**A search among crystals that contain silver for a chosen maximum zone-centre phonon frequency without LO shift**

Among 9 crystals that contain silver, we look for a maximum zone-centre phonon frequency without LO shift of 201.13 cm⁻¹, within 20.00 cm⁻¹. Calculations with LDA in the unnamed code test the candidates one after another. For every candidate, the mean atomic mass is known in advance:

```
candidate,mean atomic mass (u)
Cd2AgAu (Heusler),132
Zr2InAg (P4mm),101
AlAgTe2 (I-42d),98
Hf2Ag (I4/mmm),155
GaAgO2 (P6_3/mmc),52
Ti2Ag (I4/mmm),68
Zr2Ag (I4/mmm),97
LiAg7 (Fm-3m),95
AlAgO2 (P3m1),42
```

We can use a trend here. Earlier results for crystals that contain silver show that the maximum zone-centre phonon frequency without LO shift is mostly lower where the mean atomic mass is higher. This points to the next candidate.

Candidate one is AlAgO2. Its calculated maximum zone-centre phonon frequency without LO shift is 909.79 cm⁻¹.

Above target, so the search turns to a higher mean atomic mass. Cd2AgAu has 132 u and gives 138.35 cm⁻¹.

That is too low. So a crystal with a lower mean atomic mass comes next: Zr2InAg, whose mean atomic mass is 101 u. It gives 188.74 cm⁻¹.

That is close enough to 201.13 cm⁻¹. The search ends after three runs.